At which biaxial strain in the (0001) plane does the maximum zone-centre phonon frequency without LO shift of AlInAsP (R3m) reach 343.9 cm⁻¹, within 0.6 cm⁻¹? Calculations with PET-OMat-S in UPET are used to find out. The accessible settings are limited to 0, +1, +2 and +3 %.

Starting at 0 %, the calculation returns 362.0 cm⁻¹. A value too high at the extreme setting leaves settings on one side only. Of these, +1 % comes next. Its result is 349.5 cm⁻¹.

The value moved toward the target without reaching it, so the search continues to +2 %. There the result is 343.8 cm⁻¹. This meets the tolerance. The search is complete.